### CdS (wurtzite): finding the thickness of a film with (10-10) faces that gives a target electron affinity

The aim is to find the thickness of a film with (10-10) faces at which the electron affinity of CdS (wurtzite) reaches 4.59 eV, within 0.04 eV. Calculations with PBE in GPAW are used to answer this. Only the settings 3.6, 7.3, 10.9 and 14.6 Å were available for the runs.

We start at 7.3 Å, where the calculation yields 4.34 eV. As the result is too low and the direction of change is not yet known, we try 10.9 Å next and obtain 4.50 eV. The result moved toward the target without reaching it, and we continue to 14.6 Å, which yields 4.59 eV. The result lies within the tolerance, and the search is complete after three runs.